Task: among 9 crystals that contain boron, find one with a transverse speed of sound of 3.825 km/s to within 0.100 km/s. Candidates are calculated one after another with PET-OMat-S in UPET.

The mean atomic mass of each candidate is already known:

| candidate | structure | mean atomic mass (u) |
|---|---|---|
| Zr2TaMoB8 | Pmmm | 45.5 |
| FeCoB | Amm2 | 41.9 |
| ScVB2 | P2_1/m | 29.4 |
| FeCo2NiB2 | Cm | 42.3 |
| ZrB2 | P6/mmm | 37.6 |
| AlInBAs3 | Cm | 62.9 |
| MnFe2CoB2 | Cm | 41.2 |
| SrB6 | Pm-3m | 21.8 |
| GdCoAgB2 | I-4m2 | 69.1 |

Among crystals that contain boron, a higher mean atomic mass mostly goes with a lower transverse speed of sound in earlier results. We use that to guide the choice.

First candidate: FeCo2NiB2, with a transverse speed of sound of 3.692 km/s. That falls short. Trying a lower mean atomic mass with MnFe2CoB2 (41.2 u) gives 4.029 km/s. The last result is above the target, so the search moves to a higher mean atomic mass. FeCoB, with 41.9 u, gives 3.849 km/s. This one fits 3.825 km/s within the tolerance, so the search ends here after three runs.